Among films with (100) faces that contain germanium, one crystal with the wanted work function

Calculations with PBEsol in VASP are used to identify which of 14 films with (100) faces that contain germanium reaches a work function of 4.089 eV, within 0.030 eV. The candidates are treated one at a time.

Earlier calculations provide the mean nearest-neighbour distance of each candidate, as listed below.

| candidate | crystal structure | film | mean nearest-neighbour distance (Å) |
|---|---|---|---|
| Pd2SiGe(100) | Pmn2_1 | 7.0 Å | 2.406 |
| LaCu2Ge2(100) | I4/mmm | 6.3 Å | 2.551 |
| TiTaSi3Ge(100) | C2 | 4.2 Å | 2.556 |
| Co2SiGe(100) | P2_1 | 8.9 Å | 2.311 |
| TiSiGe(100) | Fdd2 | 4.9 Å | 2.353 |
| Ru2SiGe(100) | P2_1 | 9.5 Å | 2.432 |
| Lu2Al2SiGe(100) | Imm2 | 4.0 Å | 2.609 |
| Ni4SiGe(100) | Pmn2_1 | 5.6 Å | 2.314 |
| TiNiSiGe(100) | Pmn2_1 | 3.8 Å | 2.405 |
| NiRuSiGe(100) | P2_1 | 13.9 Å | 2.360 |
| TiWSi2Ge2(100) | C2 | 8.3 Å | 2.528 |
| ZrTiSi3Ge(100) | C2 | 8.7 Å | 2.527 |
| Ti2Ni2SiGe(100) | Pmn2_1 | 3.7 Å | 2.361 |
| Ti2Ga3Ge3(100) | – | 8 Å, Ge at the surface | 2.648 |

Among films with (100) faces that contain germanium, previous calculations indicate that a larger mean nearest-neighbour distance usually goes with a smaller work function. This trend informs which candidate to examine next.

1. Beginning with LaCu2Ge2(100), the work function is found to be 3.996 eV.
2. The result falls short of the target, and the search turns to a smaller mean nearest-neighbour distance. The choice is ZrTiSi3Ge(100), at 2.527 Å, which yields 4.092 eV.

This crystal is therefore the one sought, and the search ends here.